Screening of crystals with the fluorite structure for a target lattice parameter a

Among 13 crystals with the fluorite structure, a crystal with a lattice parameter a of 5.403 Å within 0.090 Å is sought. The candidates are calculated one after another with PBEsol in VASP.

The mean atomic mass is already known for each candidate and is listed in the following table.

| candidate | mean atomic mass (u) |
|---|---|
| CaBr2 | 67 |
| CoRh2 | 88 |
| CaF2 | 26 |
| IrO2 | 75 |
| NiAs2 | 70 |
| VO2 | 28 |
| MnAl2 | 36 |
| TiSi2 | 35 |
| SmH2 | 51 |
| CaCl2 | 37 |
| HfS2 | 81 |
| SrI2 | 114 |
| PbBr2 | 122 |

Earlier results for crystals with the fluorite structure show that those with a higher mean atomic mass mostly have a larger lattice parameter a. This trend was used to guide the choice of candidates.

A value of 6.631 Å is found for the first candidate, CaCl2. This result is too high, so a crystal with a lower mean atomic mass is taken next: CaF2, with a mean atomic mass of 26 u. It gives 5.427 Å. This crystal meets the target within the tolerance and is thus the one being looked for.